The question is which of 11 crystals that contain germanium has a minimum direct gap of 0.49 eV, within 0.10 eV. I calculate the minimum direct gap with AM05 in VASP, one candidate at a time. For the structures, I rely on relaxations done with PBEsol before the present calculations. Here is the known mean atomic mass of every candidate.

| candidate | structure | mean atomic mass (u) |
|---|---|---|
| GeSnN2 | Ima2 | 54.8 |
| SiGe3 | P-4m2 | 61.5 |
| ZrHfGe2O6 | P4/mmm | 51.1 |
| SiGe3 | R3m | 61.5 |
| SiGeSn2O6 | R3 | 43.4 |
| Si5GeN8 | Pm | 23.2 |
| Ge3P4 | P31c | 48.8 |
| SiGe | P6_3/mmc | 50.4 |
| Si7Ge9 | Pm | 53.1 |
| Zn2GeSnO6 | R3 | 41.8 |
| HfSiGeSnO8 | Pmmm | 43.8 |

Earlier results for crystals that contain germanium show that those with a higher mean atomic mass mostly have a smaller minimum direct gap, and I use that to guide the choice.

My first calculation is for GeSnN2 and gives 1.45 eV.

That is too high, so I take a crystal with a higher mean atomic mass next: SiGe3 (P-4m2), whose mean atomic mass is 61.5 u. It gives 0.48 eV.

This meets the target 0.49 eV within the tolerance, and the search ends with this crystal.